A search over the pressure for a given volume per atom of Lu (hcp)

The exercise asked at which pressure the volume per atom of Lu (hcp) reached 21.7 Å³, within 0.5 Å³. Calculations with PBE in the unnamed code were used to answer it. Calculations were limited to the settings -2, -1, 0, 0.9, 4.5, 9, 15, 22.5 and 30 GPa.

Starting at 0 GPa, we found 29.1 Å³.

The result so far was too high. Since pressure lowers the volume per atom, the next run used 0.9 GPa, which gave 28.6 Å³.

Drawing a straight line through the last two results, we estimated the target at about 13.32 GPa. We ran at 15 GPa, the nearest available setting, and obtained 23.3 Å³.

From the last two runs, a linear estimate put the target at about 19.26 GPa. The nearest setting we could use was 22.5 GPa. It gave 21.5 Å³.

The result was close enough to 21.7 Å³, within the tolerance, and the search stopped here.